The question is which of 14 crystals that contain arsenic reaches a band gap of 0.5 eV, within 0.1 eV. Candidates are calculated one after another using HSEsol in VASP 6.6.1. Geometries come from an earlier relaxation with r2SCAN.

Known mean atomic mass of each candidate:

```
candidate	mean atomic mass (u)
GaIn3As4 (P-43m)	89.23
AlAs (zinc blende)	50.95
Al4As3P (P-43m)	45.46
AlGaSbAs (R3m)	73.35
CoAsS (Pca2_1)	55.30
Ga2In4As3P3 (P3m1)	76.37
Zn3As2 (P4_2/nmc)	69.20
AlGa2As2P (P3m1)	57.87
Al2B3As5 (R3m)	46.10
AlGaIn2AsP3 (Amm2)	61.77
Na2ZnHgAs2 (P-4m2)	76.97
LuMgCuAs2 (P3m1)	82.53
La2AsN (R-3m)	91.69
CuAg2AsS4 (I-4)	60.31
```

Guide for the choice: in earlier results for crystals that contain arsenic, mean atomic mass and band gap mostly move in opposite directions, a higher mean atomic mass with a smaller band gap.

The search begins with Al2B3As5, whose band gap is 1.0 eV.

That is too high, so the next candidate should have a higher mean atomic mass: AlGa2As2P, with 57.87 u, which gives 1.9 eV.

AlGa2As2P breaks the rule of thumb: its result lies further from the target. The mean atomic mass does not settle everything, and the search continues. Since the value is too high, GaIn3As4 is tried next for its higher mean atomic mass of 89.23 u. It gives 0.4 eV.

The search ends here, with this crystal as the answer.